**Screening crystals of 5 elements for a target formation energy**

The question is which of 11 crystals of 5 elements reaches a formation energy of -1.095 eV/atom, with a tolerance of 0.080 eV/atom. Candidates are calculated individually with PBEsol in GPAW 26.7.0. The mean atomic mass is already known for every candidate and is listed below.

| candidate | structure | mean atomic mass (u) |
|---|---|---|
| GaCuHg2Se3S | Cc | 100.43 |
| Ga2CuAgTe2Se2 | C2 | 90.50 |
| Rb2NaTi2AgO6 | C2 | 41.13 |
| Zn4In2CuAgSe8 | Amm2 | 80.90 |
| AlTlPt4P3I3 | P3m1 | 123.78 |
| CdPbTeSO6 | Pm | 57.53 |
| Ti2TaNbMo2Si12 | C2 | 49.92 |
| Ta2BiPTe4O4 | Cm | 98.02 |
| SrCaScVO6 | I-4 | 31.96 |
| Na2InH4O4F | P4/nmm | 20.65 |
| MgCd4HgSe3S3 | Cm | 83.97 |

Earlier results for crystals of 5 elements show that those with a higher mean atomic mass mostly have a higher formation energy. This guides the choice of the next candidate.

Ga2CuAgTe2Se2 is calculated first and gives -0.318 eV/atom.

Since the value is above the target, a crystal with a lower mean atomic mass is chosen next. This is CdPbTeSO6 (57.53 u), which gives -1.168 eV/atom.

This crystal is the one that was looked for, and the search ends here.